Selecting from crystals that contain arsenic by effective electron mass

The task is to find, among 13 crystals that contain arsenic, one whose effective electron mass equals 0.32 mₑ within 0.02 mₑ. Calculations with PBEsol in Quantum ESPRESSO are done one candidate at a time. The table below gives the band gap of each candidate, taken from earlier calculations.

```
candidate           band gap (eV)
Ca4SbAsO (I4mm)             1.041
NaAsF6 (Fm-3m)              4.909
Al3Ga2Sb4As (Imm2)          0.482
ScGaAsP (R3m)               0.689
CaHgAsI (Pmm2)              1.137
Al3Ga4As7 (P1)              0.973
Ga3As2PO12 (C2)             3.369
Al4Ga2As3P3 (Pm)            1.173
SrMg2AsP (P3m1)             1.273
Ga3AlAs4 (Pm)               0.691
AlGa4AsP4 (R3m)             1.214
ZnAlAsS (R3m)               1.157
AlGa2AsN2 (C222_1)          0.893
```

Earlier results for crystals that contain arsenic show a pattern. Those with a larger band gap mostly have a larger effective electron mass. This guides the choice of candidates.

First, Al3Ga4As7 is calculated. Its effective electron mass is 0.06 mₑ.

This is too low. The next candidate should have a larger band gap. We take SrMg2AsP, with a band gap of 1.273 eV. It gives 0.37 mₑ.

A straight line through the last two results puts the target at a band gap of about 1.225 eV. Of the remaining candidates, AlGa4AsP4 comes nearest, at 1.214 eV. It gives 0.37 mₑ.

The result lies above the target. We therefore turn to a crystal with a smaller band gap: Ca4SbAsO, at 1.041 eV. Its value is 0.23 mₑ.

The result lies below the target. We therefore turn to a crystal with a larger band gap: ZnAlAsS, at 1.157 eV. Its value is 0.16 mₑ.

The result for ZnAlAsS moved away from the target, against the rule of thumb. The band gap is not all that counts. The search continues. To raise the value, the search moves to a larger band gap and takes Al4Ga2As3P3 (1.173 eV), which gives 0.33 mₑ.

The result matches the target of 0.32 mₑ. This crystal is the one sought.